**Target formation energy of Cu2SeS (P3m1) by varying the share of S replaced by Te**

We searched for the share of S replaced by Te that brings the formation energy of Cu2SeS (P3m1) to -0.046 eV/atom within 0.005 eV/atom, using PBE+D3(BJ) in CP2K. The possible settings are 0, 33.3, 66.7 and 100 %, and no others.

A first calculation at 33.3 % yields -0.074 eV/atom. That is too low, and one run does not show which way to go, so a second run follows at 66.7 %. It gives -0.048 eV/atom. The target, -0.046 eV/atom, is met within tolerance, and the search ends.